**Basal-plane lattice thermal conductivity at 300 K of SiC (P6_3mc) as a function of strain along [0001] under uniaxial stress**

Goal: find the strain along [0001] under uniaxial stress at which SiC (P6_3mc) has a basal-plane lattice thermal conductivity at 300 K of 332.0 W/(m K), within 5.0 W/(m K). We use PBEsol calculations in VASP 6.6.1. The data set covers -1.5, 0, +1.5 and +3 % and no other settings.

The first run, at 0 %, gives 409.9 W/(m K). The result is above the target. A second run at +3 % shows the direction. It gives 333.1 W/(m K). The target is met within the tolerance. The search ends after two runs.